Screening crystals that contain cobalt by density

Using MACE-MPA-0 in MACE, I calculated the density for one candidate at a time, to find which of 10 crystals that contain cobalt reaches 7.825 g/cm³ within 0.080 g/cm³. The known values of mean atomic mass for the candidates are these:

| candidate | mean atomic mass (u) |
|---|---|
| Ti4Co5Ni (P4/mmm) | 54 |
| YAlCo3Si (P-6m2) | 53 |
| HfCo2MoSi2 (Pmn2_1) | 75 |
| CoCu3 (Pmmm) | 62 |
| In3CoNi2 (Cmmm) | 87 |
| Al2Ga3Co5 (R-3m) | 56 |
| Ga2Co3Ag3 (Pmmm) | 80 |
| VCo3 (Cu3Au type) | 57 |
| CoGe (C2/m) | 66 |
| FeCo9 (P-6m2) | 59 |

For crystals that contain cobalt, earlier results indicate that the density is mostly higher where the mean atomic mass is higher. The choice of candidates followed this.

The search began with Ti4Co5Ni, which gave 7.107 g/cm³. As the value was too low, I moved to CoCu3, whose mean atomic mass of 62 u is higher. It gave 8.859 g/cm³. On a straight line through the two latest results, the target corresponds to a mean atomic mass of about 57 u. Among the remaining crystals, VCo3 is closest at 57 u. It gave 8.597 g/cm³. To bring the value down, the next crystal needed a lower mean atomic mass. I took Al2Ga3Co5, with 56 u, and the result was 7.853 g/cm³. This crystal is therefore the one sought, found after four runs.